For Ni2SiGe (Pmn2_1), a work function of 4.60 eV is targeted, with a tolerance of 0.01 eV. The thickness of a film with (100) faces is varied, and each setting is calculated with PBE in VASP 6.6.1. The search is restricted to 5.1, 6.8, 8.5 and 10.2 Å, since runs are possible at these settings alone.

The initial setting is 10.2 Å. It gives 4.67 eV.
The first run was made at an extreme setting. Its result was too high. This left only the settings on one side as candidates. The next choice was 8.5 Å, which gave 4.64 eV.
The change was in the right direction but insufficient. The search continues at 5.1 Å, which yields 4.51 eV.
The target falls between the values obtained at 5.1 Å and 8.5 Å. A run at 6.8 Å, which lies in between, gives 4.60 eV.
This result lies within the tolerance, so the search ends here.